In this example we search 13 zinc vacancies for one with a defect formation energy of 4.633 eV, within 0.100 eV. Each candidate's defect formation energy is calculated in turn with PET-OMat-S in UPET 0.3.1. The table below lists the outward shift of the neighbours of each candidate, taken from earlier calculations.

```
candidate	crystal structure	defect	mean outward shift of neighbours (Å)
ZnCdO2	P3m1	Zn vacancy (site 1 of 2), cell of 31 atoms	0.25
BaZnAsF	P4/nmm	Zn vacancy, cell of 31 atoms	0.03
TiZn2O4	P4_322	Zn vacancy (6-fold site), cell of 27 atoms	0.14
MgZn2Cd2Te5	R3m	Zn vacancy (site 1 of 2), cell of 29 atoms	-0.04
Li2ZnCdP2	R3m	Zn vacancy, cell of 23 atoms	0.09
Zn2TeSe	P3m1	Zn vacancy (next to 4 Se), cell of 31 atoms	-0.05
Mg2Zn3O5	R3m	Zn vacancy (site 1 of 3), cell of 29 atoms	0.24
KZnP	P6_3/mmc	Zn vacancy, −1% biaxial strain in the (0001) plane, cell of 23 atoms	0.00
CdZnS2	P3m1	Zn vacancy, cell of 35 atoms	0.02
MgZn2Cd3Te6	P3m1	Zn vacancy (site 2 of 2), cell of 35 atoms	-0.06
ZnCdSe2	R3m	Zn vacancy, cell of 27 atoms	-0.03
MgZnSe2	R3m	Zn vacancy, cell of 27 atoms	0.02
HfZn2	cubic Laves	Zn vacancy, cell of 23 atoms	-0.09
```

Among zinc vacancies, a larger outward shift of the neighbours has mostly gone with a higher defect formation energy in earlier results, and this helps us decide what to try next.

The search starts with the Zn vacancy in CdZnS2, for which we obtain 3.774 eV. We are below the target, so we go to the Zn vacancy in Li2ZnCdP2, whose outward shift of the neighbours is larger at 0.09 Å. This gives 2.360 eV. Against the rule of thumb, the Zn vacancy in Li2ZnCdP2 takes us further from the target. This shows that outward shift of the neighbours is not the only thing that matters, but we continue. We are below the target, so we go to the Zn vacancy in ZnCdO2, whose outward shift of the neighbours is larger at 0.25 Å. This gives 5.475 eV. The last two results define a straight line that reaches the target at an outward shift of the neighbours of about 0.21 Å. The Zn vacancy in Mg2Zn3O5, with 0.24 Å, is the closest of the remaining crystals, and it gives 5.395 eV. That is too high, so we pick a crystal with a smaller outward shift of the neighbours: the Zn vacancy in TiZn2O4, whose outward shift of the neighbours is 0.14 Å. It gives 4.639 eV. This is close enough, so this crystal is our answer after five runs.